The question here is which of 14 crystals of two elements has a density of 6.37 g/cm³, within 0.40 g/cm³. The density is calculated with PBE in VASP 6.6.1, one candidate at a time.

The mean atomic mass of each candidate is already known and is listed below.

| candidate | structure | mean atomic mass (u) |
|---|---|---|
| Be4Se3 | C2 | 39 |
| NaHf3 | Cu3Au type | 140 |
| MgTe4 | R-3m | 107 |
| Bi2Br3 | R-3c | 132 |
| MgS | R-3m | 28 |
| CuSn4 | P6/mmm | 108 |
| Ta2C3 | P-3m1 | 80 |
| RuB3 | Cu3Au type | 33 |
| NiSi5 | P1 | 33 |
| Cd2Se | F-43m | 101 |
| In2O | I4/mmm | 82 |
| VSi2 | I4/mmm | 36 |
| Ho4Ti | Im-3m | 142 |
| TiTa2 | Immm | 137 |

Among crystals of two elements, a higher mean atomic mass has mostly gone with a higher density in earlier results. That helped decide which candidate to try.

I started with MgTe4, which gave 5.31 g/cm³. Since the result is below the target, I moved to a higher mean atomic mass and took Bi2Br3 (132 u), which gave 6.41 g/cm³. Since that is close enough to 6.37 g/cm³, this crystal is the one the search was meant to find, and the search ends after two runs.